### A target formation energy among crystals that contain silicon

Which of 13 crystals that contain silicon has a formation energy of -1.2826 eV/atom, within 0.1000 eV/atom? We calculate the formation energy for one candidate at a time with PBE in Quantum ESPRESSO 7.5. The table below summarizes what earlier calculations give for the mean nearest-neighbour distance of each candidate.

```json
[
  {"candidate": "YAlSi2O7 (C2/m)", "mean nearest-neighbour distance (Å)": 1.710},
  {"candidate": "Ba2CrSi2O8 (P4bm)", "mean nearest-neighbour distance (Å)": 1.797},
  {"candidate": "Fe12Pt2SiGe (I4/mmm)", "mean nearest-neighbour distance (Å)": 2.522},
  {"candidate": "CaSi (zinc blende)", "mean nearest-neighbour distance (Å)": 2.941},
  {"candidate": "CoNiIrSi6 (I4mm)", "mean nearest-neighbour distance (Å)": 2.353},
  {"candidate": "Si2GeN4 (I-42d)", "mean nearest-neighbour distance (Å)": 1.769},
  {"candidate": "Si5Ge4Sn (R3m)", "mean nearest-neighbour distance (Å)": 2.430},
  {"candidate": "LiSiBO4 (I-4)", "mean nearest-neighbour distance (Å)": 1.585},
  {"candidate": "VSi (Pnma)", "mean nearest-neighbour distance (Å)": 2.422},
  {"candidate": "ZrHfSi2O8 (Pm)", "mean nearest-neighbour distance (Å)": 1.873},
  {"candidate": "Zr4Ti3TaSi8 (Pm)", "mean nearest-neighbour distance (Å)": 2.546},
  {"candidate": "HfTi2Si2 (I4/mmm)", "mean nearest-neighbour distance (Å)": 2.529},
  {"candidate": "SiGePb2O8 (Pm)", "mean nearest-neighbour distance (Å)": 1.944}
]
```

Earlier work on crystals that contain silicon suggests a helpful rule for them: where the mean nearest-neighbour distance is larger, the formation energy is mostly higher as well. This guides the choice.

First up is Fe12Pt2SiGe, which gives -0.1300 eV/atom. Too high, so a smaller mean nearest-neighbour distance is called for. The next choice is SiGePb2O8, at 1.944 Å, and it yields -1.2969 eV/atom. That settles it: this is the crystal the search set out to find.